Matching a wanted Young's modulus with one of the crystals of space group P-3m1

Suppose we need a Young's modulus of 183.17 GPa, within 10.00 GPa, and have 8 crystals of space group P-3m1 to choose from. Using PBEsol in the unnamed plane-wave code, we calculate the Young's modulus of one candidate after another.

Here is the formation energy of each candidate, as found in earlier calculations.

| candidate | formation energy (eV/atom) |
|---|---|
| Ti3MoGe2 | -0.5583 |
| Ti3CN2 | -1.6139 |
| Ti3Cu2Mo | -0.0989 |
| Zr3CN2 | -1.6267 |
| Sc2HfN3 | -2.0787 |
| Sc2ZrN3 | -2.0665 |
| Ti3Al2Mo | -0.3824 |
| Ti3MoSi2 | -0.6317 |

In earlier results for crystals of space group P-3m1, the Young's modulus mostly falls as the formation energy rises, so a higher formation energy points to a lower Young's modulus. This guides our choice.

First comes Ti3CN2: 499.81 GPa. To come down, we choose Ti3Cu2Mo, whose formation energy is higher, at -0.0989 eV/atom. Its result is 110.45 GPa. A linear estimate from the last two results points to a formation energy near -0.3819 eV/atom. The closest remaining candidate is Ti3Al2Mo, at -0.3824 eV/atom, which gives 181.34 GPa. This is the crystal we were looking for.